### Finding the right biaxial strain in the (0001) plane for a chosen Fermi velocity in TaSiC2 (P3m1)

Calculations with PBE, run in VASP, are used to find the biaxial strain in the (0001) plane that brings the Fermi velocity of TaSiC2 (P3m1) to 3.413 ×10⁵ m/s, allowing 0.004 ×10⁵ m/s either way. Any answer has to come from a short list, since runs are available at 0, +1.5, +3 and +4.5 % and nowhere in between.

The opening run is made at 0 % and returns 3.258 ×10⁵ m/s.

The search began at an extreme setting, and the result came out too low. That leaves settings on one side only. Trying +1.5 % next gives 3.350 ×10⁵ m/s.

If the last two results are joined by a straight line, the target lies at about +2.5 %. The nearest setting available, +3 %, gives 3.402 ×10⁵ m/s.

The last step went the right way but not far enough, so the next run is at +4.5 %, further on. It gives 3.411 ×10⁵ m/s.

Close enough to the target of 3.413 ×10⁵ m/s, that result ends the search.